# Finding a crystal with a given electron affinity among films with (11-20) faces

We had 13 films with (11-20) faces and wanted one with an electron affinity of 2.0 eV, give or take 0.1 eV. Each candidate took its own HSE06@PBE calculation in GPAW, one after the other. Before any of this, the crystal structures had been relaxed with r2SCAN. Earlier calculations had already given us the band gap of all the candidates. They are listed here.

| candidate | crystal structure | film | band gap (eV) |
|---|---|---|---|
| SnPb2Te2Se(11-20) | P-3m1 | 8.9 Å | 1.169 |
| MgGeN2(11-20) | R3m | 9.6 Å | 1.932 |
| CdZnS2(11-20) | R3m | 11.8 Å | 2.809 |
| In2AsP(11-20) | R3m | 4.2 Å | 2.307 |
| Cd2TeSe(11-20) | P3m1 | 6.7 Å | 2.376 |
| KClO3(11-20) | R3m | 17.1 Å | 6.647 |
| GaAlP2(11-20) | P3m1 | 9.6 Å | 2.410 |
| CdPbSeS(11-20) | R3m | 8.1 Å | 2.186 |
| AlGa2AsP2(11-20) | P3m1 | 3.9 Å | 2.679 |
| CsLiS(11-20) | P6_3/mmc | 4.3 Å | 2.936 |
| AlBPN(11-20) | P3m1 | 11.1 Å | 2.320 |
| Zn2BeS3(11-20) | P3m1 | 3.7 Å | 4.570 |
| AlP(11-20) | wurtzite | 15.4 Å | 2.648 |

Earlier results for films with (11-20) faces showed that those with a larger band gap mostly had a smaller electron affinity. We used that to guide the choice. We started with GaAlP2(11-20), which gave 3.7 eV. It was too high, so we went for a crystal with a larger band gap. That was Zn2BeS3(11-20), at 4.570 eV, and it came out at 2.6 eV. With the result above the target, we chose KClO3(11-20), which had a larger band gap at 6.647 eV, and got 0.8 eV. So this is where the search ended. From the results so far and the rule we followed, the crystal we wanted should have had a band gap between 4.570 eV and 6.647 eV, but none of the untried candidates fell in that range. The closest we got was Zn2BeS3(11-20), at 2.6 eV, and that was after three runs.